The question is which pressure gives Al (fcc) a volume per atom of 15.620 Å³, with a tolerance of 0.100 Å³. r2SCAN calculations in GPAW settle it. The available settings are 0, 4, 8, 12 and 16 GPa. No other setting can be run.

The search begins at 12 GPa, with a result of 14.377 Å³. It is known that pressure lowers the volume per atom. Because the current value is too low, the next run used 4 GPa and obtained 15.325 Å³.

The last two runs, joined by a straight line, point to about 1.5 GPa. At 0 GPa, the nearest available setting, the result is 15.937 Å³. Between the adjacent settings 0 GPa and 4 GPa the result crosses 15.620 Å³, but neither lands within the tolerance, so no available setting fits. The nearest result is 15.325 Å³, from 4 GPa. A straight line through both results meets the target at roughly 2.1 GPa.

The table below lists every run described above, in the order in which they were made.

| pressure (GPa) | volume per atom (Å³) |
|---|---|
| 12 | 14.377 |
| 4 | 15.325 |
| 0 | 15.937 |